Calculations with SevenNet-0+D3(BJ) in SevenNet are used to find, among 11 crystals of space group P-6m2, one whose volume per atom is 13.722 Å³ within 0.700 Å³. Candidates are taken one at a time. The table below gives the known mean atomic mass of each candidate.

```
candidate  mean atomic mass (u)
W3MoS8                     75.3
InTe                      121.2
InSe                       96.9
Sc2GaInO6                  37.0
InS                        73.4
WMoTe2Se2                 115.5
CdAgHCO3                   40.2
KCdCO3F                    32.9
KSrCO3F                    29.4
RbCdCO3F                   39.6
NaCdCO3F                   30.6
```

The choice is guided by earlier results for crystals of space group P-6m2: within that group, those with a higher mean atomic mass mostly show a larger volume per atom.

The first calculation, for RbCdCO3F, yields 14.835 Å³. The result is above the target, which points to a crystal with a lower mean atomic mass. KCdCO3F, whose mean atomic mass is 32.9 u, gives 14.178 Å³. The search therefore ends here, after two runs, with this crystal as the answer.